Screening of films that contain zinc for a prescribed electron affinity

Which of 14 films that contain zinc has an electron affinity of 3.92 eV, within 0.10 eV? Candidates are calculated one after another with PBEsol in GPAW.

For each candidate, the band gap from previous calculations is shown in the table below.

| candidate | crystal structure | film | band gap (eV) |
|---|---|---|---|
| ZnSiP2(11-20) | P3m1 | 7.5 Å | 0.48 |
| Mg10Zn3Sn2O15(100) | – | 13 Å, Sn at the surface | 0.91 |
| ZnGa2S4(101) | I-42m | 13.9 Å | 1.96 |
| ZnSe(110) | – | 8 Å, Se at the surface | 1.90 |
| ZnSnN2(11-20) | P3m1 | 6.8 Å | 0.19 |
| ZnHgSe2(100) | Pna2_1 | 3.6 Å | 1.47 |
| BaZnSO(100) | Cmcm | 3.9 Å | 2.63 |
| Zn2CdSeS2(100) | Imm2 | 5.9 Å | 1.87 |
| ZnSiN2(11-20) | R-3m | 7.1 Å | 0.24 |
| ZnCd2SeS2(010) | Imm2 | 18.2 Å | 1.28 |
| RbZnBr3(10-10) | P6_3/mmc | 6.4 Å | 3.37 |
| K4ZnAsP(11-20) | R3m | 8.5 Å | 0.33 |
| KLiZnS2(100) | I-4m2 | 3.9 Å | 2.61 |
| Zn2BeSeS2(010) | Imm2 | 16.7 Å | 2.58 |

For films that contain zinc, earlier calculations indicate that the electron affinity is mostly smaller where the band gap is larger. Candidates are selected with this in mind.

The search starts with RbZnBr3(10-10), for which 2.24 eV is obtained. This is too low, so a crystal with a smaller band gap is taken next: Zn2CdSeS2(100), with 1.87 eV. It gives 3.89 eV. This matches 3.92 eV within the tolerance, so the search is concluded with this crystal.